### How to set the share of Si replaced by Sn so that Si2GeN4 (Pm) reaches a chosen mean nearest-neighbour distance

We want the share of Si replaced by Sn at which Si2GeN4 (Pm) has a mean nearest-neighbour distance of 1.78 Å, give or take 0.01 Å. The runs below use SevenNet-l3i5+D3(BJ) in SevenNet 0.13.0. For this one, runs can be done at 0, 25, 50, 75 and 100 % and nowhere in between.

Starting at 50 %, the run gives 1.82 Å. Too high, but a single run doesn't show the trend. A second run at 0 % gives 1.75 Å. Fitting a straight line to the last two runs suggests 21 %. The closest setting on offer is 25 %, and the result is 1.79 Å. The result is within the tolerance around the target, which ends the search after three runs.